# The mean nearest-neighbour distance of Cd4Te3Se (Pmm2) as a function of biaxial strain in the (100) plane

For Cd4Te3Se (Pmm2), we seek the biaxial strain in the (100) plane at which the mean nearest-neighbour distance equals 2.736 Å within 0.002 Å, using r2SCAN calculations in VASP 6.6.1. For reference, the available settings are -4.5, -3, -1.5 and 0 %, and no others.

The first run, at 0 %, gives 2.753 Å. The value so far is too high. Since stretching a crystal usually moves its atoms apart, the next run moves to −1.5 %, which gives 2.737 Å. This lies within the tolerance, so the search ends after two runs.